# Target minimum direct gap of HfWO5 (I4mm) reached through the pressure

At which pressure does the minimum direct gap of HfWO5 (I4mm) come to 1.773 eV, within 0.010 eV? This is determined with PBE in VASP. Calculations are available for 0, 2.5, 5 and 10 GPa only.

The search is started at 5 GPa, which gives 1.641 eV. With the value too low and only one run available, the direction is unknown. A second run is therefore made at 0 GPa, giving 1.547 eV. From the last two runs, a straight line suggests about 12.0 GPa. The closest setting available is 10 GPa, which yields 1.767 eV. The target is thus met within the tolerance after three runs.